The task: among 11 crystals of space group C2/m that contain oxygen, find one with a minimum direct gap of 3.6 eV, within 0.2 eV. Each candidate is calculated in turn with revPBE in GPAW. The structures were relaxed beforehand with PBE, a different method. The table lists the known mean atomic mass of each candidate:

```
candidate  mean atomic mass (u)
Lu2Si2O7                  47.10
Pb6Te5O                  158.10
Y2Si2O7                   31.45
Sc2Si2O7                  23.46
MgSiO3                    20.08
Sc4GeO8                   29.27
MgTiO3                    24.03
MgZrO3                    32.71
In2Si2O7                  36.16
MgHfO3                    50.16
InCu7O4                   51.97
```

For crystals of space group C2/m that contain oxygen, earlier results help. When the mean atomic mass is higher, the minimum direct gap is mostly smaller. The choice follows this trend. First up: MgSiO3, with a minimum direct gap of 4.9 eV. That is too high. So a crystal with a higher mean atomic mass comes next: InCu7O4, whose mean atomic mass is 51.97 u. It gives 0.7 eV. The linear estimate is a mean atomic mass of about 29.95 u. Nearest among the rest is Sc4GeO8, with 29.27 u. Its result is 3.5 eV. That is close enough to 3.6 eV. The search ends after three runs.